Using PBEsol in VASP, we searched for the share of Sc replaced by Al at which the lattice parameter a of Y2Sc3InN6 (C2/m) equalled 16.76 Å within 0.03 Å. Runs could be carried out only at 0, 33.3, 66.7 and 100 %, so the search was restricted to these settings.

We began at 100 % and obtained 16.31 Å. With the first run at the end of the available range and its result too low, every remaining candidate lay on one side. We took 66.7 % next and obtained 16.60 Å. A straight line through the last two runs reached the target at about 48 %. The nearest available setting was 33.3 %, which gave 16.78 Å. The run at 33.3 % gave 16.78 Å, which was within the tolerance, so the search ended there.